## Sifting through crystals of space group I-4m2 that contain phosphorus for a given maximum zone-centre phonon frequency without LO shift

There are 15 crystals of space group I-4m2 that contain phosphorus to choose from, and the target is a maximum zone-centre phonon frequency without LO shift of 342.73 cm⁻¹, within 6.00 cm⁻¹. Each candidate gets its own LDA calculation in CP2K.

Known values of mean atomic mass for all candidates are collected below.

```
candidate  mean atomic mass (u)
In2CuPSe2                  80.4
GaIn2Sb2P                  95.6
GaIn2P3                    65.4
AlIn2Sb2P                  88.5
Ga2InAs2P                  72.5
Al5As2P3                   37.8
Al2GaAs2P                  50.8
AlSb2P3                    60.6
Al3SbP2                    44.1
GaIn2As2P                  80.0
Al3AsP2                    36.3
In3As2P                    87.5
Al2TlP3                    58.5
Al3P2N                     26.2
AlIn2AsP2                  65.6
```

Previous results offer a hint for crystals of space group I-4m2 that contain phosphorus: where the mean atomic mass is higher, the maximum zone-centre phonon frequency without LO shift is mostly lower. The first candidate is AlIn2Sb2P, and its maximum zone-centre phonon frequency without LO shift comes out as 333.15 cm⁻¹. Since the value is below the target, In3As2P follows, its mean atomic mass of 87.5 u being lower. It returns 307.29 cm⁻¹. The rule of thumb fails for In3As2P, whose result moves away from the target. Something besides mean atomic mass matters, so more candidates follow. Since the value is below the target, GaIn2As2P follows, its mean atomic mass of 80.0 u being lower. It returns 322.21 cm⁻¹. Going by a straight line through the last two results, the target should sit at a mean atomic mass of about 69.7 u. Next comes Ga2InAs2P (72.5 u), giving 344.10 cm⁻¹. That matches the target of 342.73 cm⁻¹, so this crystal is the one sought.